# Finding the biaxial strain in the (0001) plane at which SrCaNF (R3m) reaches a given mean nearest-neighbour distance

The mean nearest-neighbour distance of SrCaNF (R3m) should reach 2.5202 Å, within 0.0010 Å. The biaxial strain in the (0001) plane needed for this is found from r2SCAN calculations in VASP 6.6.1. Calculations are available only at the following settings: -0.5, 0, +0.5 and +1 %.

The search begins at −0.5 %, with a result of 2.5062 Å.

The value so far is too low. Since stretching a crystal usually moves its atoms apart, the next run uses +0.5 %, which gives 2.5202 Å. The value falls inside the tolerance around the target, 2.5202 Å, and the search ends.